Choosing the biaxial strain in the (100) plane that gives TiSn3Se2S6 (C2) a wanted volume per atom

For TiSn3Se2S6 (C2), where does the volume per atom hit 23.329 Å³, to within 0.040 Å³, as we vary the biaxial strain in the (100) plane? We find out with r2SCAN in VASP 6.6.1. Now, runs can be done at -1.6, -0.8, 0, +0.8 and +1.6 %, but not at any other setting.

The first run is at 0 %, and it comes out at 23.767 Å³.

The value so far is too high, and since stretching a crystal usually gives it more volume, the next setting to try is -1.6 %, which gives 23.355 Å³. That is within the tolerance of the target, so the search stops here.